The task: find one of 12 crystals of space group P31m that contain sulfur whose transverse speed of sound is 1.410 km/s, within 0.050 km/s. We calculate candidates one by one with PBEsol in VASP.

The mean atomic mass of every candidate is already known. The table lists it.

```
candidate      mean atomic mass (u)
Zn3Be3TeSe3S2                    54
Cd6TeS5                          80
Zn6TeS5                          57
Mg2Zn3CdS6                       46
Zn6Se5S                          68
Cd6Te5S                         112
Mg3Zn2CdSe3S3                    54
Zn3Be3Te2Se3S                    62
Mg3ZnCd2Se3S3                    58
Hg6TeS5                         124
AlGa2Ag3S6                       57
Zn3Si2GeC3S3                     38
```

For crystals of space group P31m that contain sulfur, earlier results link the two properties: when the mean atomic mass is higher, the transverse speed of sound is mostly lower. We choose candidates with this in mind.

1. The first candidate is Zn6Se5S. Its transverse speed of sound comes out as 2.353 km/s.
2. We need a lower value, so we move to a higher mean atomic mass. Cd6Te5S has 112 u and gives 1.565 km/s.
3. A straight line through the last two results puts the target at a mean atomic mass of about 121 u. Hg6TeS5 comes nearest among those left, with 124 u. It gives 1.389 km/s.

That matches the target of 1.410 km/s, and we stop here after three runs.